# Search among crystals that contain silver for a crystal with the wanted density

We search 11 crystals that contain silver for a density of 5.72 g/cm³, within 0.30 g/cm³, running PBE in VASP on a single candidate at each step.

We already know the mean atomic mass of each candidate. The values follow.

```
candidate          mean atomic mass (u)
NaAg4Cl5 (C2/m)                      63
NaAg4Br5 (C2/m)                      85
AgS3 (Im-3m)                         51
NaAgHI (P4mm)                        65
Li2Al3AgO6 (C2/m)                    25
NaAgBr2 (P3m1)                       73
AgRu3 (Immm)                        103
LiLaAg (P-6m2)                       85
ZnAg2Ge (Heusler)                    88
Ag3NO4 (P-43n)                       50
Ta2GaAg5 (P-4m2)                    121
```

For crystals that contain silver, earlier results indicate that the mean atomic mass and the density mostly rise together. The search therefore picks candidates by their mean atomic mass. The first candidate is AgS3, with a density of 4.82 g/cm³. The result lies below the target. We move to a higher mean atomic mass and take NaAg4Cl5 (63 u), which yields 4.72 g/cm³. The result for NaAg4Cl5 increases the distance to the target, against expectation from its mean atomic mass. The search proceeds with other candidates. To bring the result up toward the target, we choose a higher mean atomic mass: NaAgBr2 with 73 u, giving 4.61 g/cm³. Contrary to the rule of thumb, NaAgBr2 lands further from the target, which shows that the mean atomic mass is not the only factor. We continue. To bring the result up toward the target, we choose a higher mean atomic mass: NaAg4Br5 with 85 u, giving 5.60 g/cm³. That identifies the crystal in question, which ends the search after four runs.